Suppose we want the density of Cs2O (R-3m) to be 3.736 g/cm³, give or take 0.005 g/cm³. What strain along [0001] under uniaxial stress is needed? Calculations with BLYP, using SIESTA 5.4.2, will tell us. Runs are possible at -2, -1, 0, +1 and +2 %, and at no other settings in between or beyond these.

Starting at 0 %, we obtain 3.752 g/cm³. With the value currently too high, we can use the fact that stretching a crystal usually lowers its density. This points us to +1 %, which gives 3.739 g/cm³. This is within the tolerance, so the search ends here.